**The hunt for a set band gap among crystals that contain selenium**

Which of 14 crystals that contain selenium has a band gap of 1.26 eV, within 0.07 eV? Calculations with HSEsol in VASP 6.6.1, one candidate at a time, can find out. Structural relaxation was done beforehand, with r2SCAN.

Known values of mean atomic mass for all candidates are collected below.

```
candidate,structure,mean atomic mass (u)
Mg4Hg2SeS5,P3m1,61
Bi2Se3,R-3m,131
Hg3Te2Se,Imm2,156
ZnCu2GeSe4,I-42m,73
Zn3Hg3Se2S4,P3m1,90
Al2Se2S,Cm,49
Sn3Te2Se,C2/m,115
Ge2Bi2Te4Se,Cm,128
LiSbSe2,I4_1/amd,72
Cd2Hg3Se2S3,R3m,108
CuBiSe2,R-3m,108
Cd4Hg4Te6SeS,Pmm2,133
Mg6Te4SeS,Cm,64
AlCdAsSe,R3m,73
```

For crystals that contain selenium, earlier calculations suggest that the band gap is mostly smaller when the mean atomic mass is higher. The choice of candidates follows that trend. The search starts with Cd2Hg3Se2S3, which gives 0.45 eV. Below the target, then. Next in line is ZnCu2GeSe4, chosen for its lower mean atomic mass of 73 u, and it gives 0.75 eV. To bring the value up, a crystal with a lower mean atomic mass is chosen: Al2Se2S, at 49 u. It gives 2.19 eV. A linear estimate aims at a mean atomic mass of about 64 u, and Mg6Te4SeS, at 64 u, is the nearest candidate remaining. It gives 1.13 eV. By a linear estimate from the last two results, the target lies near a mean atomic mass of 62 u. The closest remaining candidate is Mg4Hg2SeS5, at 61 u, which yields 1.15 eV. In the end, no crystal turned up. Between 49 u and 61 u is where the mean atomic mass of the sought crystal ought to fall, according to both the rule behind the search and the values obtained so far, but every candidate not yet tried lies outside that band. The best near miss was Mg4Hg2SeS5, at 1.15 eV.